At what pressure does LaP (rock salt) reach a volume per atom of 25.46 Å³, to within 0.10 Å³? I run PBEsol calculations in VASP 6.6.1 to answer that. Keep in mind that the setup allows 0, 2, 4, 6 and 8 GPa and nothing else.

My first run is at 0 GPa. It gives 26.69 Å³.

So far the value comes out too high. I choose 4 GPa next because pressure lowers the volume per atom, and it gives 25.46 Å³. That is within the tolerance, and the search stops here.